## Biaxial strain in the (0001) plane and the density of In2CS (P3m1)

For In2CS (P3m1), the question was at which biaxial strain in the (0001) plane its density would equal 5.503 g/cm³, within 0.010 g/cm³. It was answered with MACE-MPA-0 calculations run in MACE. The calculations could be set up only at the following settings: -1, 0, +1 and +2 %.

The first calculation was done at +2 % and gave 5.245 g/cm³. At this point the result was too low. It is known that stretching a crystal usually lowers its density, so the search moved to 0 %. This gave 5.412 g/cm³. From the last two runs, a linear estimate placed the target near −1.1 %. The closest setting that could be used was −1 %, where the value was 5.501 g/cm³. This met the target within the tolerance. In all, three runs were made.